Which of the crystals that contain sodium reaches a chosen effective electron mass

Using PBE in ABINIT, we calculate the effective electron mass of 10 crystals that contain sodium one after the other until one reaches 0.33 mₑ within 0.01 mₑ.

For each candidate, the minimum direct gap is already known from previous calculations. The table collects these values.

| candidate | minimum direct gap (eV) |
|---|---|
| NaLiS2 (P6_3/mmc) | 0.877 |
| Na2YAuCl6 (Fm-3m) | 2.334 |
| Na2S (antifluorite) | 2.396 |
| NaZr2BiO6 (P4mm) | 2.795 |
| NaLiS (half-Heusler) | 3.042 |
| Na3Li3Sb2 (P3m1) | 0.903 |
| Na6BrCl5 (Cmmm) | 4.792 |
| Na3ClO (Pm-3m) | 2.059 |
| NaSn2BiO6 (P4mm) | 1.630 |
| NaCl (rock salt) | 4.962 |

The choice of candidates draws on earlier results for crystals that contain sodium: within this group, a larger effective electron mass mostly accompanies a larger minimum direct gap.

The search starts with Na3Li3Sb2. Its effective electron mass is 0.12 mₑ. We are below the target and move to Na3ClO, whose minimum direct gap of 2.059 eV is larger. This gives 0.36 mₑ. From a linear estimate through the last two points, the target requires a minimum direct gap near 1.915 eV. The nearest remaining candidate is NaSn2BiO6, at 1.630 eV, which gives 0.33 mₑ. With this crystal the search reaches its goal. It takes three runs in all.